The volume per atom of HgSe (zinc blende) should come to 37.66 Å³, within 0.50 Å³. The question is which share of Hg replaced by Pb achieves this. Runs with PBEsol in VASP 6.6.1 are used to find out. The search is limited to 0, 25, 50, 75 and 100 %. Runs cannot be made at any other setting.

A first calculation at 25 % gives 31.34 Å³. The value is too low. With only one run, the right direction is unclear. The second run, at 75 %, gives 36.37 Å³. The value moved toward the target but stopped short. So the next run goes further, to 100 %. The result is 39.06 Å³. 75 % and 100 % are neighbouring settings. The target of 37.66 Å³ lies between their results. Neither result is within the tolerance. The closest is 75 %, at 36.37 Å³. A straight line between the two results reaches the target at about 87 %.